This search asks which share of Ta replaced by Nb gives TaNO (C2/m) a volume per atom of 13.49 Å³, within 0.01 Å³. The calculations are done with PBEsol in SIESTA 5.4.2. Runs can be done at 0, 25, 75 and 100 %, but not at any setting in between or beyond.

The first run, at 0 %, gives 13.41 Å³.

The value from the first run, taken at one end of the settings, is too low. Settings on one side are all that is left to try. Next comes 25 %, giving 13.42 Å³.

Still short of the target in the same direction, we continue to 75 %, which gives 13.46 Å³.

The direction was right, but the step fell short. Continuing to 100 % gives 13.49 Å³.

That falls close enough to 13.49 Å³, and the search is done.

All runs from this study are collected in the following table, from first to last.

| share replaced (%) | volume per atom (Å³) |
|---|---|
| 0 | 13.41 |
| 25 | 13.42 |
| 75 | 13.46 |
| 100 | 13.49 |